Finding the share of Nb replaced by V that gives YNb6Sn6 (P6/mmm) a chosen volume per atom

Using PBEsol in SIESTA, we search for the share of Nb replaced by V at which the volume per atom of YNb6Sn6 (P6/mmm) comes to 18.277 Å³, allowing a deviation of 0.100 Å³. The calculations cover only the settings 0, 16.7, 66.7, 83.3 and 100 %.

We start the search at 83.3 %, which gives 18.718 Å³. Too high a value and only one run leave the direction open. A second calculation at 66.7 % returns 19.215 Å³.

A straight line through the two latest runs meets the target near 98 %. The closest setting on offer is 100 %. It returns 18.220 Å³. The result is close enough to the target of 18.277 Å³, so no further run is needed.

The following table lists every run described above, in the order in which it was made.

| share replaced (%) | volume per atom (Å³) |
|---|---|
| 83.3 | 18.718 |
| 66.7 | 19.215 |
| 100 | 18.220 |